An electron affinity of 3.1 eV, within 0.1 eV, is the target. The 12 candidates are films with (11-20) faces, and each is calculated individually with PBEsol in the unnamed code. The candidates are listed below together with their band gap. Each value is taken from earlier calculations.

<table>
<tr><th>candidate</th><th>crystal structure</th><th>film</th><th>band gap (eV)</th></tr>
<tr><td>InCuSe2(11-20)</td><td>R3m</td><td>8.2 Å</td><td>0.33</td></tr>
<tr><td>GeSn(11-20)</td><td>P3m1</td><td>6.5 Å, H-capped</td><td>0.81</td></tr>
<tr><td>Zn3Hg2S5(11-20)</td><td>–</td><td>8 Å, S at the surface</td><td>1.50</td></tr>
<tr><td>ScInSe2(11-20)</td><td>R3m</td><td>3.8 Å</td><td>1.69</td></tr>
<tr><td>Y2ZnNiO6(11-20)</td><td>R-3</td><td>10.9 Å</td><td>0.49</td></tr>
<tr><td>In2AsN(11-20)</td><td>P3m1</td><td>5.8 Å</td><td>0.35</td></tr>
<tr><td>LiCuBrCl(11-20)</td><td>P3m1</td><td>9.7 Å</td><td>2.11</td></tr>
<tr><td>SiGe2Pb(11-20)</td><td>P3m1</td><td>10.4 Å</td><td>0.23</td></tr>
<tr><td>ScP(11-20)</td><td>P6_3/mmc</td><td>3.7 Å</td><td>0.95</td></tr>
<tr><td>Ca2NCl(11-20)</td><td>R-3m</td><td>9.0 Å</td><td>1.15</td></tr>
<tr><td>RbSrCO3F(11-20)</td><td>P-6m2</td><td>13.2 Å</td><td>3.75</td></tr>
<tr><td>InCdSbS(11-20)</td><td>R3m</td><td>4.4 Å</td><td>1.89</td></tr>
</table>

For films with (11-20) faces, earlier results link band gap and electron affinity. Those with a larger band gap mostly have a smaller electron affinity. This relation guides the choice.

Beginning with Zn3Hg2S5(11-20), the calculated electron affinity is 4.4 eV. Since the result is too high, LiCuBrCl(11-20) is chosen next for its larger band gap of 2.11 eV. It yields 3.1 eV. The result meets the target of 3.1 eV within the tolerance. This crystal is the one sought, and the search ends after two runs.